Using PBEsol in VASP, I looked for the share of Sc replaced by Al at which the lattice parameter a of ScN (rock salt) equals 4.46 Å to within 0.02 Å. I could only run the calculations at 0, 25, 50, 75 and 100 %, so the answer has to come from those settings.

My first run, at 75 %, gives 4.19 Å.
Too low, but a single run does not show which way the value moves. A second run at 50 % gives 4.30 Å.
By a straight line through the last two points, the target should lie around 14 %. At 25 %, the nearest setting, the result is 4.39 Å.
Fitting a straight line to the last two runs points to about 6 %. The nearest setting, 0 %, gives 4.47 Å.
Since this is within the tolerance, there was no need for another run.